Question: which of 12 crystals that contain indium has a formation energy of -2.2778 eV/atom, within 0.0900 eV/atom? The formation energy is calculated with LDA in GPAW, one candidate at a time.

Earlier calculations give the volume per atom of each candidate:

```
candidate    structure  volume per atom (Å³)
LuInPd2        Heusler                  17.5
In2AsP          Pmn2_1                  25.8
KInO2             R-3m                  16.2
GaIn2Sb3         I-4m2                  31.2
ScIn3       Cu3Au type                  21.1
InBPN             P3m1                  13.3
AlGaIn2O6        P-6m2                  11.0
Ga2In2Se3S        P3m1                  24.9
V2MnInO8          C2/m                  12.1
Al3InAs3P           Pm                  22.8
GaInSb2          P-4m2                  30.3
In4SeS3           P3m1                  25.6
```

The choice rests on earlier results for crystals that contain indium. In these, the volume per atom and the formation energy mostly rise together.

1. First candidate: LuInPd2, giving -0.8617 eV/atom.
2. Too high. Next comes a crystal with a smaller volume per atom, V2MnInO8 (12.1 Å³). Result: -2.2862 eV/atom.

That is close enough to -2.2778 eV/atom. This crystal is the answer.